The search covers 15 crystals of three elements and seeks a density of 12.249 g/cm³, within 0.300 g/cm³. The density of each candidate is calculated separately with PBEsol in GPAW 26.7.0.

The candidates and their known mean atomic mass are listed in the table below.

```
candidate         structure  mean atomic mass (u)
KCuF3      cubic perovskite                  31.9
CaZrO3               I4/mcm                  35.9
LiMoC2                 R-3m                  31.7
LaLuB12               Fm-3m                  31.7
GaIn3Se4               I422                  91.3
LaFeS3     cubic perovskite                  58.2
NiIrGe2              Pmc2_1                  99.0
ZnCdSe2                R-3m                  83.9
BeSiP2                  R3m                  24.8
InAu2Sb              P4/mmm                 157.6
Cd3PbS4                Amm2                  84.1
In2B3N5                Imm2                  33.2
CaRh2Si2             I4/mmm                  60.4
In4Sb3P                  Cm                 106.9
Ni2AsI                  R3m                  79.8
```

Among crystals of three elements, a higher mean atomic mass mostly goes with a higher density, according to earlier results. The search makes use of this. The calculation for Cd3PbS4, taken first, yields 5.226 g/cm³. This result is too low, so the next candidate has a higher mean atomic mass: InAu2Sb, with 157.6 u. It gives 12.560 g/cm³. Because the result is too high, In4Sb3P is calculated next. Its mean atomic mass of 106.9 u is lower, and it yields 5.584 g/cm³. No untried candidate has a mean atomic mass between 106.9 u and 157.6 u, which is the range that the guiding rule and the results so far indicate for the wanted crystal. The search therefore stops at this point. Its closest result was the value of 12.560 g/cm³ for InAu2Sb.